For Al2SbAs (R3m), the strain along [0001] under uniaxial stress is varied until the maximum zone-centre phonon frequency without LO shift is within 0.8 cm⁻¹ of 355.6 cm⁻¹. All runs use PBEsol in VASP. Calculations are available only at -4.5, -3, -1.5 and 0 %.

The search starts at -1.5 %, which gives 361.8 cm⁻¹. The value is above the target, and the direction of change is not yet known. A second run at -3 % gives 366.9 cm⁻¹.

From the last two points, a straight line predicts the target at about +0.3 %. Running at 0 %, the nearest available value, gives 355.7 cm⁻¹. With 355.7 cm⁻¹ at 0 %, the target of 355.6 cm⁻¹ is met after three runs.